The question here is the biaxial strain in the (11-20) plane at which Fe2Ni (CdI2 type) attains a volume per atom of 10.642 Å³, within 0.020 Å³, and it is answered by calculations with EAM in LAMMPS 22 Jul 2025. Runs could be performed at -3, -2, -1 and 0 % and at no other settings.

The first run, at 0 %, gives 10.983 Å³. The value so far was too high. Since stretching a crystal usually gives it more volume, the next run moved to -2 %, which gave 10.652 Å³. The result falls within the tolerance, which concluded the search.